In this exercise we ask at which biaxial strain in the (001) plane the volume per atom of ZrHfO4 (P-4m2) reaches 11.283 Å³, within 0.030 Å³. We answer it with PBE calculations in CP2K 2026.2. The available settings are limited to -1.5, -0.75, 0, +0.75 and +1.5 %.

As a starting point we take -1.5 %, which gives 11.031 Å³. The value so far is too low. Since stretching a crystal usually gives it more volume, the next setting should be 0 %. It gives 11.290 Å³. This meets the target of 11.283 Å³ within the tolerance, which took two runs in all.